# Reaching a target density in SiGe2Sn (P3m1) by varying the strain along [11-20] under uniaxial stress

This study searches for the strain along [11-20] under uniaxial stress that brings the density of SiGe2Sn (P3m1) to 5.029 g/cm³, to within 0.008 g/cm³, using LDA calculations in VASP. Runs can be performed at -3, -1.5, 0, +1.5 and +3 %, and at no settings in between.

The search begins at 0 %, with a result of 4.987 g/cm³. At this point the result is too low. It is known that stretching a crystal usually lowers its density. This points the search toward -3 %, where the value is 5.073 g/cm³. According to a straight line through the previous two runs, the target lies at about -1.5 %. At -1.5 %, the setting closest to this, the calculation gives 5.029 g/cm³. This meets the target of 5.029 g/cm³ within the tolerance, so the search stops after three runs.